Suppose we need a crystal with a formation energy of -0.86 eV/atom, within 0.02 eV/atom, and we have 12 crystals of space group P-6m2 that contain selenium to choose from. The formation energy is calculated with PBE+D3(BJ) in GPAW 26.7.0, one candidate at a time. The table below lists the volume per atom of all candidates, taken from calculations done earlier.

```
candidate   volume per atom (Å³)
TaMoTe2Se2                  22.3
MoSnTe2Se2                  23.9
W2SeS3                      18.0
NbSbTe2Se2                  24.2
Ga2TeSe                     27.3
NbV3Se4S4                   18.5
TiReSe4                     20.2
LiGaSeS                     22.5
NbSe2                       20.6
TiTeSe                      23.2
YNbTe2Se2                   25.4
Ga2SeS                      23.2
```

We can let earlier results guide the search. Among crystals of space group P-6m2 that contain selenium, those with a larger volume per atom have mostly also shown a higher formation energy.

For YNbTe2Se2, the first candidate, the result is -0.77 eV/atom.

To bring the value down toward the target, we pick a crystal with a smaller volume per atom, namely NbSbTe2Se2 with 24.2 Å³. It yields -0.34 eV/atom.

For NbSbTe2Se2 the rule of thumb fails, since the value moved away from the target. We keep in mind that the volume per atom is not all that counts and continue. To bring the value down toward the target, we pick a crystal with a smaller volume per atom, namely W2SeS3 with 18.0 Å³. It yields -0.86 eV/atom.

This crystal therefore meets the target of -0.86 eV/atom within the tolerance, and the search stops after three runs.